## Finding the biaxial strain in the (11-20) plane that gives Ag5Pb2O6 (P-31m) the wanted density

For Ag5Pb2O6 (P-31m), I'm looking for the biaxial strain in the (11-20) plane that gives a density of 8.56 g/cm³ ± 0.01 g/cm³, using PET-OMat-S in UPET 0.3.1. The settings we could run are -1.5, -1, -0.5 and 0 %. Nothing in between was computed.

The first calculation, at 0 %, gives 8.46 g/cm³.
Stretching a crystal usually lowers its density. Given that the value is too low, -0.5 % is the sensible next setting, and it gives 8.50 g/cm³.
The value is closer but not there yet, so -1 % is next. It gives 8.53 g/cm³.
Drawing a straight line through the last two results puts the target near -1.50 %. I ran the nearest setting, -1.5 %, and got 8.56 g/cm³.
Done. At -1.5 % the result is 8.56 g/cm³, within range of 8.56 g/cm³, after four runs.

Below is the full list of runs, in the order I made them.

```
strain (%)  density (g/cm³)
0                      8.46
-0.5                   8.50
-1                     8.53
-1.5                   8.56
```